The question here is which of the 12 films that contain mercury comes to a work function of 4.31 eV, to within 0.08 eV. Calculations are done one candidate at a time, with PBEsol in VASP 6.6.1.

The candidates and their mean nearest-neighbour distances, as obtained in earlier calculations, are as follows:

```
candidate        crystal structure                     film  mean nearest-neighbour distance (Å)
K2AuHg3(110)                     –   9 Å, Au at the surface                               2.9887
Mg2Hg(100)                    Pnma                    9.2 Å                               2.8826
Mg2AuHg(0001)                    –   8 Å, Hg at the surface                               2.7384
HgSn3(0001)               P6_3/mmc                    5.5 Å                               3.2124
BaHg(110)                CsCl type                   11.6 Å                               3.4153
Na2HgSn(110)                 F-43m                    7.6 Å                               3.0324
Ag2Au3Hg(11-20)                  –   9 Å, Hg at the surface                               2.8115
CdHgPt2Pb2(110)                  –   9 Å, Hg at the surface                               2.7678
In10Au2Hg3(100)                  –   9 Å, Au at the surface                               2.9482
TaHgS2(11-20)                 R-3m                    5.0 Å                               2.5555
LiHg3(0001)                      –   7 Å, Hg at the surface                               3.0381
Rb3AuHg2S3(100)                  –  10 Å, Hg at the surface                               2.7880
```

Among films that contain mercury, a larger mean nearest-neighbour distance has mostly gone with a smaller work function in earlier results. The search used this as a guide. A first calculation for Rb3AuHg2S3(100) returns 3.84 eV. To bring the value up, a candidate with a smaller mean nearest-neighbour distance is needed. Mg2AuHg(0001), whose mean nearest-neighbour distance is 2.7384 Å, gives 4.29 eV. That matches 4.31 eV closely enough, so the search stops after two runs.